Adjustment of the change in volume per atom of TiRuS4 (Cmmm) by pressure

This entry records the search for the pressure at which the change in volume per atom of TiRuS4 (Cmmm) reaches -7.06 %, within 0.20 %. Each run is a PBEsol calculation performed in VASP. Calculations are available only at the following settings: 2.5, 5, 7.5 and 10 GPa.

The first run, at 5 GPa, gives -3.83 %. This is above the target. Since a single run does not show which direction to take, a second run is made at 10 GPa. It gives -6.98 %. This lies within the tolerance around the target of -7.06 %, and the search ends after two runs.